At which pressure does the mean nearest-neighbour distance of CuSn (NiAs type) reach 2.620 Å, within 0.006 Å? To answer this, calculations with SevenNet-0 in SevenNet 0.13.0 are run at several settings. In answering it, we can draw only on calculations at 0, 3, 6 and 9 GPa, the settings at which runs are possible.

We begin at 0 GPa, where the calculation yields 2.635 Å.

The result up to this point is too high. It is known that pressure usually brings the atoms closer together, so the setting has to be shifted accordingly, and with 6 GPa the calculation gives 2.577 Å.

Because the target falls between the values found at 0 GPa and 6 GPa, we next try 3 GPa, which gives 2.603 Å.

The search ends without a suitable setting. The results for the neighbouring settings 0 GPa and 3 GPa lie on either side of the target of 2.620 Å, but neither falls within the tolerance. The closer of the two is 0 GPa, with 2.635 Å, and a straight line between the two results would reach the target at about 1.4 GPa.